**A wanted elastic constant C44 and where to find it among crystals of space group P4/mmm**

Using EAM in LAMMPS, we calculate the elastic constant C44 of 16 crystals of space group P4/mmm one at a time until we find one that reaches 66.12 GPa within 2.00 GPa.

Before starting, we list the mean nearest-neighbour distance of each candidate, which is known from earlier calculations.

```
candidate   mean nearest-neighbour distance (Å)
Fe6CoPt                                   2.455
FeNiPt2                                   2.602
NiAg2Au4Pt                                2.758
CoMo3                                     2.684
Co3PdPt2                                  2.614
Fe2CoPd5                                  2.664
CoNi6Pd                                   2.500
Co2PdPt                                   2.614
NiCu2Ag                                   2.649
Fe2Co5Ni                                  2.506
TiFePd6                                   2.717
CoCu5                                     2.535
Ta2Al5Cu                                  2.669
FeCoPd2                                   2.645
FeCo2Cu                                   2.527
Fe4CoNi2Cu                                2.523
```

Among crystals of space group P4/mmm, a larger mean nearest-neighbour distance has mostly gone together with a lower elastic constant C44 in earlier results. We use this trend to decide which candidate to try next. The first candidate is Co2PdPt, and the calculation gives an elastic constant C44 of 97.74 GPa. This is too high, so a crystal with a larger mean nearest-neighbour distance is chosen next: TiFePd6, with a mean nearest-neighbour distance of 2.717 Å. It gives 66.82 GPa. That falls within the tolerance, so the search ends here with this crystal after two runs.